To find the shear strain between [001] and [110] that brings the minimum direct gap of TiFe2Sn (Heusler) to 0.399 eV (tolerance 0.004 eV), we ran a series of r2SCAN calculations in GPAW 26.7.0. Structural relaxation had been carried out beforehand with PBE. Only the settings 0, +1.12, +2.25 and +3.38 % are accessible in the present set of runs.

The first run, at +2.25 %, gives 0.370 eV.

To establish a direction after this too-low value, we calculated at 0 %, obtaining 0.426 eV.

Linear estimation from the last two results places the target near +1.1 %, so we ran +1.12 %, which yields 0.400 eV.

No further settings were tried, as this value falls within the tolerance. The search thus required three runs.